Search over strain along [0001] under uniaxial stress for a target volume per atom of AlIn2P3 (P3m1)

Calculations with PET-MAD-S 1.6+D3(BJ) in UPET 0.3.1 were used to find the strain along [0001] under uniaxial stress giving AlIn2P3 (P3m1) a volume per atom of 23.376 Å³, within 0.020 Å³. Only the settings -1.6, -0.8, 0, +0.8 and +1.6 % were available for the runs.

The first run, at 0 %, gave 23.578 Å³.

So far the value had been too high. It is known that stretching a crystal usually gives it more volume. On that basis −1.6 % was chosen next, and it gave 23.383 Å³.

The value lay within the tolerance, which ended the search.